**Locating a chosen mean nearest-neighbour distance among crystals that contain cobalt**

The search concerns 10 crystals that contain cobalt, and the goal is a mean nearest-neighbour distance of 2.7113 Å, within 0.0200 Å. With rev-vdW-DF2 in VASP, the candidates are calculated one at a time. For every candidate the mean atomic mass is known in advance. The values are given below.

| candidate | structure | mean atomic mass (u) |
|---|---|---|
| VCoN2Cl2 | P-6m2 | 34.8 |
| CoRuSn8 | I-4c2 | 111.0 |
| Co2SeS | P4mm | 57.2 |
| AlCoBi2O6 | Pmm2 | 60.0 |
| Co3Ag2F8 | R-3m | 41.9 |
| Co3Ni2Ag | P-3m1 | 67.0 |
| CrCoS2Br2 | Pmm2 | 55.8 |
| CoH2O2 | P-3m1 | 18.6 |
| CrCoS2Br2 | P2_1/m | 55.8 |
| Co3Ni2Pd | P-3m1 | 66.8 |

Within crystals that contain cobalt, earlier results show the mean nearest-neighbour distance mostly rising as the mean atomic mass does, so that a higher mean atomic mass points to a larger mean nearest-neighbour distance. This guides the selection. Calculated first, CrCoS2Br2 (Pmm2) has a mean nearest-neighbour distance of 2.3475 Å. This is too low, so a crystal with a higher mean atomic mass comes next: Co3Ni2Ag, with 67.0 u. It gives 2.4696 Å. Being too low, the value points to a higher mean atomic mass. Accordingly, CoRuSn8 (111.0 u) is calculated next, giving 2.7144 Å. With this result inside the tolerance, the search among the crystals stops here.